### Which of the crystals that contain zirconium has the wanted elastic constant C13?

This search looks among 13 crystals that contain zirconium for an elastic constant C13 of 135.3 GPa within 6.0 GPa. Candidates are taken one by one, and each is calculated with SevenNet-l3i5 in SevenNet.

From earlier calculations we already know the volume per atom of every candidate, as the following table shows.

| candidate | structure | volume per atom (Å³) |
|---|---|---|
| Zr3Hf2O10 | R-3m | 11.187 |
| Zr3HfTi2N6 | P-3m1 | 11.304 |
| Zr4SiO10 | R-3m | 10.736 |
| ZrHfNb2O8 | P422 | 11.336 |
| KLaZr2O6 | P4/mmm | 14.578 |
| Zr2RuN3 | P-3m1 | 11.917 |
| Ca4ZrO6 | R-3c | 14.213 |
| ZrHfAlN3 | P3m1 | 10.914 |
| Zr3Si3N8 | R3 | 11.913 |
| ZrNbN2 | P-6 | 12.439 |
| ZrTi2Nb3N6 | P3m1 | 10.772 |
| ZrTaNb2N4 | P3m1 | 11.154 |
| Zr10AlCd6Sn | P-31m | 21.978 |

For crystals that contain zirconium, earlier results suggest that the elastic constant C13 is mostly lower where the volume per atom is larger. We use this as a guide.

1. The first candidate is ZrHfAlN3, and its elastic constant C13 comes out as 175.1 GPa.
2. Because the last result is too high, the next choice is ZrNbN2, a crystal with a larger volume per atom (12.439 Å³). It gives 133.7 GPa.

This crystal therefore meets the target of 135.3 GPa, and the search is complete.